We have 10 crystals of space group R3m. We look for one with a Fermi velocity of 2.90 ×10⁵ m/s, within 0.10 ×10⁵ m/s. Each candidate is calculated separately with r2SCAN+rVV10, using VASP. The crystal structures were relaxed beforehand with PBE+D3(BJ).

The mean atomic mass of each candidate is already known. It is listed below.

```
candidate  mean atomic mass (u)
VS2                          38
TaS2                         82
TaSe2                       113
NbS2                         52
SnPbBi2                     186
CdGeP2                       62
SnSeS                        77
Ni2TeS                       69
ScCuAsCl                     55
NiPtS2                       79
```

Earlier results for crystals of space group R3m show that those with a higher mean atomic mass mostly have a higher Fermi velocity. We use this to choose the next candidate.

The first candidate is SnPbBi2. Its Fermi velocity comes out as 3.61 ×10⁵ m/s. Too high. We move to a lower mean atomic mass and choose TaSe2 (113 u). This gives 2.84 ×10⁵ m/s. This crystal is the one we were looking for.